Target: a strain normal to the plane of 1.564 % for Mo2S3 (P2_1/m), within 0.200 %. I vary the biaxial strain in the (100) plane and calculate with PBE, using GPAW 26.7.0. My choice is limited to -2.4, -1.2, +1.2 and +2.4 %.

I start at -1.2 %. It gives 0.793 %.

Current result: too low. Because a crystal that is stretched in a plane usually gets thinner across it, the next setting is -2.4 %. It gives 1.679 %.

That is within the tolerance, so I stop here.

An interpolation between runs puts 1.564 % at about -2.24 %.